Which of these 8 crystals of space group Cm has a band gap of 0.6 eV, within 0.1 eV? We find out by calculating band gap for one candidate after another with PBEsol in GPAW with local orbitals. The atomic positions and cells were relaxed with PBE first. The table below gives the mean atomic mass for all candidates, known in advance.

```json
[
  {"candidate": "SiGe", "mean atomic mass (u)": 50.36},
  {"candidate": "Al3In3Sb4P2", "mean atomic mass (u)": 81.20},
  {"candidate": "Al3In3Sb4As2", "mean atomic mass (u)": 88.52},
  {"candidate": "Al2AsP", "mean atomic mass (u)": 39.96},
  {"candidate": "Al3In3Sb4AsP", "mean atomic mass (u)": 84.86},
  {"candidate": "WMoPb4O10", "mean atomic mass (u)": 79.29},
  {"candidate": "AlGa5P6", "mean atomic mass (u)": 46.79},
  {"candidate": "InTlBi2F8", "mean atomic mass (u)": 74.10}
]
```

For crystals of space group Cm, a higher mean atomic mass has mostly gone with a smaller band gap in earlier results, so that's a useful guide here. We start with AlGa5P6, and its band gap comes out at 1.6 eV. Too high. Next is SiGe, whose mean atomic mass is higher at 50.36 u, and it gives 0.5 eV. So the search stops here: this crystal is the one, found after two runs.